Calculations with r2SCAN in the unnamed code were used to locate the biaxial strain in the (10-10) plane at which the minimum optical phonon frequency of YB2 (P6/mmm) came to 366 cm⁻¹, within 2 cm⁻¹. Only the settings -1.5, -0.75, 0, +0.75 and +1.5 % were available for the calculations.

A first calculation was performed at 0 % and yielded 351 cm⁻¹. The result fell short of the target. Since one run could not indicate the direction, a further run followed at +0.75 %, which gave 343 cm⁻¹.

A linear estimate from the last two runs placed the target near -1.41 %. The run at -1.5 %, the closest available setting, yielded 367 cm⁻¹. The result was accordingly accepted as matching the target of 366 cm⁻¹, and the search was stopped.